Screening crystals with the half-Heusler structure for a crystal with a given maximum atomic spin moment

The question here is which of 9 crystals with the half-Heusler structure has a maximum atomic spin moment of 1.72 μB, within 0.10 μB. The maximum atomic spin moment is calculated with r2SCAN in VASP, one candidate at a time. For each candidate the mean nearest-neighbour distance is already known from earlier calculations. These values are collected below.

| candidate | mean nearest-neighbour distance (Å) |
|---|---|
| MnAuSn | 2.75 |
| CoNiSi | 2.31 |
| MnNiSb | 2.55 |
| AlCoRu | 2.48 |
| HfCoSi | 2.49 |
| ErNiBi | 2.78 |
| VNiSi | 2.36 |
| TiCuMo | 2.60 |
| MnGaPt | 2.59 |

For crystals with the half-Heusler structure, a larger mean nearest-neighbour distance mostly goes with a larger maximum atomic spin moment, as earlier results show. We use this to choose among the candidates.

The first candidate is MnGaPt, and its maximum atomic spin moment comes out as 4.07 μB.

Since the result is too high, we move to CoNiSi, whose mean nearest-neighbour distance of 2.31 Å is smaller. Its result is 1.66 μB.

This crystal is the one we were looking for, found after two runs.